# Biaxial strain in the (001) plane as a control on the volume per atom of Co3Ni3Pt2 (P-4m2)

Calculations with EAM in LAMMPS are used to determine the biaxial strain in the (001) plane at which Co3Ni3Pt2 (P-4m2) has a volume per atom of 11.74 Å³, to within 0.01 Å³. No settings other than -1.6, -0.8, 0, +0.8 and +1.6 % were considered in the runs.

The search opens with a run at -1.6 %, which gives 11.54 Å³. The current value is too low, and the physics offers a clear guide here: stretching a crystal usually gives it more volume. Following this, the search turns to -0.8 %, where the value is 11.60 Å³. A straight line through the last two runs reaches the target at about +1.07 %. The nearest available setting is +0.8 %, which gives 11.70 Å³. Fitting a straight line to the last two results gives an estimate of about +1.44 %. The nearest available choice is +1.6 %, where the calculation returns 11.74 Å³. The value falls within the tolerance, and the search stops here, having used four runs.